Finding the biaxial strain in the (001) plane that gives ZrHfCu2Si4 (P4mm) a target density

At which biaxial strain in the (001) plane does the density of ZrHfCu2Si4 (P4mm) come to 6.911 g/cm³, within 0.010 g/cm³? Calculations with PBE in VASP 6.6.1 answer the question. The data set contains runs at -2, -1, 0, +1 and +2 % only.

At 0 %, the first calculation yields 6.835 g/cm³. The current value is too low, and stretching a crystal usually lowers its density. The search therefore continues with -2 %, where it finds 6.975 g/cm³. The last two runs, joined by a straight line, point to about -1.1 %. The closest available setting, -1 %, gives 6.906 g/cm³. This value falls within the tolerance of the target, so the search ends here after three runs.